We screen 9 crystals that contain vanadium for a shear modulus of 59 GPa, with a tolerance of 5 GPa. Each calculation uses PET-OMAD-S in UPET 0.3.1 and treats a single candidate. Known values of the formation energy, from earlier calculations, are listed for each candidate in the table.

```json
[
  {"candidate": "Ti3VSi4", "structure": "Pm", "formation energy (eV/atom)": -0.759},
  {"candidate": "V2WGe6", "structure": "C222", "formation energy (eV/atom)": -0.179},
  {"candidate": "Hf2Ti3VN6", "structure": "Cm", "formation energy (eV/atom)": -1.806},
  {"candidate": "VWSi2", "structure": "Pmm2", "formation energy (eV/atom)": -0.250},
  {"candidate": "Ti4V3N7", "structure": "C2/m", "formation energy (eV/atom)": -1.631},
  {"candidate": "TiVSi3Ge", "structure": "C2", "formation energy (eV/atom)": -0.541},
  {"candidate": "ZrHfV4", "structure": "Cm", "formation energy (eV/atom)": 0.037},
  {"candidate": "LiVCu2S4", "structure": "P-42m", "formation energy (eV/atom)": -0.796},
  {"candidate": "V3Pt", "structure": "Pm-3n", "formation energy (eV/atom)": -0.453}
]
```

In earlier results for crystals that contain vanadium, a higher formation energy usually accompanies a lower shear modulus. Candidates are chosen with this in mind.

1. The first candidate is V3Pt. Its shear modulus comes out as 100 GPa.
2. Since the value is above the target, we try ZrHfV4, with a higher formation energy of 0.037 eV/atom. This gives 6 GPa.
3. A straight line through the last two results puts the target at a formation energy of about -0.239 eV/atom. Among the remaining candidates, VWSi2 comes nearest, at -0.250 eV/atom. It gives 60 GPa.

The target, 59 GPa, is thus met by this crystal. In total the search took three runs.